Target: a minimum direct gap of 1.849 eV, within 0.200 eV, among 14 crystals that contain yttrium. Candidates are computed one by one using r2SCAN in VASP 6.6.1. The table lists the formation energy of each candidate, taken from earlier calculations.

```
candidate          formation energy (eV/atom)
YHfNO2 (Pmma)                         −2.8885
Y5InN6 (P2/m)                         −1.6765
YGa2N3 (C2/c)                         −0.7204
Y2Si2O7 (Fd-3m)                       −3.4068
Y4P2Te3 (P-43m)                       −1.0151
KYZr2O6 (Amm2)                        −3.4617
LaYAl2O6 (P4/mmm)                     −3.6322
YScO3 (P6_3/mmc)                      −3.8808
Y2Si2O7 (C2/m)                        −3.5555
Y2O3 (P-3m1)                          −3.8834
Y3Sc2Ga3N8 (Cm)                       −1.3475
Y2Ga3N5 (Immm)                        −0.7715
YAgS2 (P3m1)                          −1.5743
YTaO4 (P2/c)                          −3.6026
```

For crystals that contain yttrium, earlier results mostly pair a higher formation energy with a smaller minimum direct gap, and this guides the search.

The search begins with YAgS2, at 2.692 eV. Too high. Next is Y4P2Te3, with the higher formation energy of −1.0151 eV/atom, giving 0.352 eV. A linear estimate from the last two results points to a formation energy near −1.3728 eV/atom, so we take Y3Sc2Ga3N8 (−1.3475 eV/atom), the nearest remaining, and get 1.837 eV. That is within tolerance. This crystal is the one looked for, and the search ends.